We look for a crystal with a minimum direct gap of 3.677 eV, give or take 0.040 eV, among 11 crystals of space group Amm2. The minimum direct gap is computed for one candidate after another, with PBE+U in SIESTA. All calculations start from structures relaxed with PBEsol.

The mean atomic mass of each candidate is known beforehand and is shown below.

| candidate | mean atomic mass (u) |
|---|---|
| BaTi2PbO6 | 53.63 |
| SrTiO3 | 36.70 |
| KLaHf2O6 | 63.10 |
| BaSrTi2O6 | 41.67 |
| KHf2BiO6 | 70.11 |
| BaSrZr2O6 | 50.34 |
| BaCaTi2O6 | 36.91 |
| BaTi2SnO6 | 44.78 |
| Sr2ZrTiO6 | 41.03 |
| KLaZr2O6 | 45.64 |
| KScHf2O6 | 53.70 |

For crystals of space group Amm2, earlier calculations suggest that the mean atomic mass and the minimum direct gap tend to rise together: a higher mean atomic mass mostly means a larger minimum direct gap. That guides which candidate to try.

First up is KLaHf2O6, with a minimum direct gap of 3.760 eV. Being too high, this points towards a lower mean atomic mass. The candidate KScHf2O6, with a mean atomic mass of 53.70 u, gives 3.670 eV. This is the crystal we were looking for, so the search stops here.